Which of the crystals of three elements has the wanted band gap

One candidate at a time, HSE06 calculations in VASP give the band gap of 11 crystals of three elements, until one reaches 0.459 eV within 0.100 eV. All structures were taken after a relaxation with r2SCAN. For every candidate, the mean atomic mass is known in advance:

<table>
<tr><th>candidate</th><th>structure</th><th>mean atomic mass (u)</th></tr>
<tr><td>GaInAs2</td><td>R-3m</td><td>83.60</td></tr>
<tr><td>Ga2AsN</td><td>P-4m2</td><td>57.09</td></tr>
<tr><td>MgZn3O4</td><td>Cmmm</td><td>35.56</td></tr>
<tr><td>SrMgS2</td><td>P4/mmm</td><td>44.01</td></tr>
<tr><td>GaAl3As4</td><td>Pmm2</td><td>56.29</td></tr>
<tr><td>GaAl3As4</td><td>Pm</td><td>56.29</td></tr>
<tr><td>Mo3SiGe5</td><td>C2</td><td>75.45</td></tr>
<tr><td>CuRhO2</td><td>R-3m</td><td>49.61</td></tr>
<tr><td>SrHfO3</td><td>cubic perovskite</td><td>62.82</td></tr>
<tr><td>Li3SbS4</td><td>I-43m</td><td>33.85</td></tr>
<tr><td>NbCuSe3</td><td>C2/m</td><td>78.67</td></tr>
</table>

The choice of candidate follows a pattern seen earlier for crystals of three elements. Where the mean atomic mass is higher, the band gap is mostly smaller. We begin with GaAl3As4 (Pm). Its band gap comes out as 1.972 eV. This is too high, so a crystal with a higher mean atomic mass is next: Mo3SiGe5, with 75.45 u. It gives 0.367 eV. Its value matches the target of 0.459 eV within the tolerance, so this is the crystal the search looked for.